We searched among 9 crystals with the cubic perovskite structure for one with a minimum direct gap of 3.34 eV, within 0.20 eV, calculating the minimum direct gap of one candidate at a time with WC in FLEUR. The structures used here had first been relaxed with a different method, r2SCAN.

The known mean atomic mass of each candidate is given below.

```
candidate,mean atomic mass (u)
CaHfO3,53.31
KTaO3,53.61
HfPbO3,86.74
NaGeI3,95.26
NaCaF3,24.01
CsSnI3,126.46
RbCaF3,36.51
BaZrO3,55.31
BaSnO3,60.81
```

For crystals with the cubic perovskite structure, earlier results indicated that a higher mean atomic mass mostly went with a smaller minimum direct gap. We used this to choose among the candidates.

We began with CaHfO3 and obtained 3.85 eV.

Since the last result was too high, a candidate with a higher mean atomic mass was taken. For BaSnO3 (60.81 u), 1.21 eV was obtained.

Drawing a straight line through the last two results, we estimated that the target lay at a mean atomic mass of about 54.76 u. The closest remaining candidate was BaZrO3 (55.31 u), which gave 3.35 eV.

The result was within the tolerance of the target, which identified this crystal as the one sought.